The goal is a uniaxial stress of 0.90 GPa for Al8SbAs7 (Pm), within 0.20 GPa. We vary the strain along [010] under uniaxial stress and calculate with MACE-MPA-0 in MACE. Calculations are available only at -2.4, -1.2, +1.2 and +2.4 %.

We start at +2.4 %. This gives 2.04 GPa.

Because more stretching needs more tensile stress, a result that is too high points to +1.2 %. That setting gives 1.04 GPa. The tolerance is met, and the search ends here.